Candidates: 8 crystals that contain chlorine. Wanted: an elastic constant C11 of 61 GPa, tolerance 3 GPa. The elastic constant C11 is computed candidate by candidate with r2SCAN+rVV10 in the unnamed plane-wave code.

Known volumes per atom from earlier calculations, listed by candidate:

```
candidate    structure  volume per atom (Å³)
Cs2TiBr3Cl3        R3m                 31.35
CoCl2             R-3m                 20.51
ZnCl2             R-3m                 20.95
MnCl2             R-3m                 22.50
NiCl2             R-3m                 19.67
PbCl2             P3m1                 30.29
TiAsCl            P3m1                 21.54
CdCl2             R-3m                 24.66
```

Among crystals that contain chlorine, a larger volume per atom mostly goes with a lower elastic constant C11. This is known from earlier results. The search uses it to pick candidates. MnCl2 is calculated first. It gives 70 GPa. The value is too high, so the search moves to a larger volume per atom. PbCl2 has 30.29 Å³, and its result is 40 GPa. The two latest results on a straight line point to a volume per atom near 24.84 Å³. Of the remaining crystals, CdCl2 is closest, with 24.66 Å³. It gives 60 GPa. This is the crystal the search was for. The search ends.